Among 10 crystals that contain magnesium, we look for one whose band gap comes to 0.99 eV, with a tolerance of 0.08 eV. We compute the band gap candidate by candidate, using rVV10 in VASP.

The following table shows the mean nearest-neighbour distance of the candidates, which earlier calculations provide.

| candidate | structure | mean nearest-neighbour distance (Å) |
|---|---|---|
| MgGa2Se4 | R-3m | 2.4649 |
| MgGe2SnO5 | P3m1 | 2.0623 |
| MgSc | CsCl type | 3.0992 |
| MgHfO3 | I4/mcm | 2.1154 |
| Mg3Sb2As2P2 | Cmm2 | 2.6789 |
| Mg2Al2Se5 | P-3m1 | 2.4972 |
| MgO | P4/mmm | 1.9998 |
| MgSn3O4 | Amm2 | 2.1305 |
| MgH6C2 | P2_1/c | 1.2228 |
| MgGeSn2O4 | Pm | 2.0705 |

For crystals that contain magnesium, earlier results link a larger mean nearest-neighbour distance to a smaller band gap in most cases, and this guides the choice.

The first candidate is MgSc, and its band gap is 0.00 eV.

To raise the result, we look for a crystal with a smaller mean nearest-neighbour distance. Mg3Sb2As2P2, at 2.6789 Å, gives 0.00 eV.

This is below the target, so we pick a crystal with a smaller mean nearest-neighbour distance next: MgSn3O4, with a mean nearest-neighbour distance of 2.1305 Å. It gives 0.97 eV.

The result falls within the tolerance, so this is the crystal the search is after.